## Search over biaxial strain in the (001) plane for a target density in Ti7Al4Cu3 (P4mm)

This section follows a search for the biaxial strain in the (001) plane that brings the density of Ti7Al4Cu3 (P4mm) to 4.93 g/cm³, with a tolerance of 0.01 g/cm³, based on PBE runs in VASP. Runs are available at -3, -2, -1 and 0 % and at no other settings, which means the setting in question can only be one of these.

A first calculation at 0 % yields 4.87 g/cm³. It is known that stretching a crystal usually lowers its density. With the current value too low, this pointed the search toward -1 %, and the run there gave 4.91 g/cm³. Since the step was in the right direction yet too small, the next setting, -3 %, lies further on. It gives 5.01 g/cm³. The target now lies between the results at -3 % and -1 %, so the next run is made at -2 %, between the two, and gives 4.96 g/cm³. The search ended without a setting inside the tolerance. Between the neighbouring settings -2 % and -1 %, the results bracket 4.93 g/cm³, yet both miss it by too much. The closest is -1 % with 4.91 g/cm³, while linear interpolation places the target near -1.4 %.